## Volume per atom across crystals that contain nickel and the search for a target value

The question here is which of 16 crystals that contain nickel has a volume per atom of 16.6 Å³, within 0.2 Å³. The volume per atom is calculated with PBE in GPAW 26.7.0, one candidate at a time. Below, each candidate is listed with its mean atomic mass, which was known beforehand.

| candidate | structure | mean atomic mass (u) |
|---|---|---|
| MgNi3C | Pm-3m | 42 |
| NiRuGe2 | P2_1 | 76 |
| Ni3PtSi4 | Pm | 60 |
| Ni3RuSn4 | R3 | 94 |
| MnNiGe | P6_3/mmc | 62 |
| InNi2Sb | Immm | 88 |
| NbAlNiCu | P4mm | 61 |
| SrNi2Ge2 | I4/mmm | 70 |
| Fe3CoNi2P3 | Amm2 | 49 |
| NiCuAgSn | Pmm2 | 87 |
| In2Ni3Cu3 | R-3m | 75 |
| NiAs | NiAs type | 67 |
| Fe2NiPdB2 | Fmm2 | 50 |
| Sr2NiTeO6 | C2/m | 46 |
| NiCu | P4/mmm | 61 |
| Al4NiCu | P4/mmm | 38 |

The choice was guided by earlier results for crystals that contain nickel, where those with a higher mean atomic mass mostly had a larger volume per atom.

The first calculation, for NiCu, gave 11.4 Å³. That is too low, so the next candidate has a higher mean atomic mass: Ni3RuSn4, with 94 u. It gave 16.7 Å³. That matches the target of 16.6 Å³ within the tolerance, so this is the crystal I was looking for. It took two runs to find it.